### Tuning the linear thermal expansion coefficient at 300 K of Be (hcp) through the pressure

Which pressure gives Be (hcp) a linear thermal expansion coefficient at 300 K of 9.97 ×10⁻⁶/K? We accept any result within 0.08 ×10⁻⁶/K. To find out, we run PBEsol calculations in Quantum ESPRESSO. Keep in mind that only a few settings are available. They are 0, 1.5, 3, 4.5 and 6 GPa.

Our starting point is 3 GPa. There the calculation gives 8.96 ×10⁻⁶/K.

We are too low. A single run cannot show the right direction. The second run, at 0 GPa, gives 9.94 ×10⁻⁶/K. We have hit the target within the tolerance. The search is over.